We sought, among 12 films with (100) faces, a crystal with an electron affinity of 3.359 eV, within 0.100 eV. The electron affinity was calculated for one candidate at a time with LAK in VASP 6.6.1. The crystal structures had previously been relaxed with PBEsol. Earlier calculations provide the band gap for every candidate. These values are collected in the following table.

```
candidate,crystal structure,film,band gap (eV)
Li3ICl2(100),I4/mmm,11.6 Å,3.674
ZrHfO4(100),P2_1,10.1 Å,3.854
AlGa2Sb2As(100),Imm2,8.5 Å,0.899
AlIn2P3(100),I-4m2,8.1 Å,1.796
AlGa2SbAs2(100),Imm2,8.3 Å,1.126
Mg5ZnO6(100),–,"13 Å, Mg at the surface",3.760
GaInS2(100),Pmn2_1,5.7 Å,1.006
BaSeS3(100),P2_1/m,16.3 Å,1.645
Mg2Ge3O8(100),–,"10 Å, Mg at the surface",4.021
In3Sb2As(100),I-4m2,4.5 Å,1.169
Al2O3(100),–,"12 Å, Al at the surface",5.297
Hf2SeO3(100),–,"10 Å, Se at the surface",1.300
```

Earlier results for films with (100) faces show that those with a larger band gap mostly have a smaller electron affinity, and this trend was used to guide the choice of candidates.

The calculation for AlGa2Sb2As(100), the first candidate, gives 3.953 eV. Being above the target, this result points to a larger band gap. BaSeS3(100), with 1.645 eV, was therefore calculated next and gives 3.417 eV. This crystal is therefore the one sought, and the search ends here.